Target: a volume per atom of 39.70 Å³ ± 0.02 Å³ for Rb2S (antifluorite). The setting varied is strain along [001] under uniaxial stress, and each run is a PW91 calculation in SIESTA 5.4.2. The available settings are limited to 0, +0.75, +1.5 and +2.25 %.

At 0 %, the starting point, the result is 39.54 Å³. It is known that stretching a crystal usually gives it more volume. As the value at this point was too low, +1.5 % was chosen next and returned 39.84 Å³. On a straight-line estimate the target falls at about +0.80 %, so the next run is at the nearest setting, +0.75 %. It gives 39.69 Å³. This is within the tolerance of the target, so the search ends here.

Below is a complete list of the runs described in this section, in chronological order.

| strain (%) | volume per atom (Å³) |
|---|---|
| 0 | 39.54 |
| 1.5 | 39.84 |
| 0.75 | 39.69 |